We want the pressure that brings the mean nearest-neighbour distance of CrB2 (P6/mmm) to 1.892 Å, to within 0.002 Å. Calculations with PBE in Quantum ESPRESSO are used to find it. Only the settings 0, 4, 8 and 16 GPa can be used for runs.

We start at 8 GPa and obtain 1.882 Å.

The current value is too low. Since pressure usually brings the atoms closer together, the next setting has to lie on the side that corrects this, which is 4 GPa. It gives 1.891 Å. This meets the target within the tolerance, and the search is complete after two runs.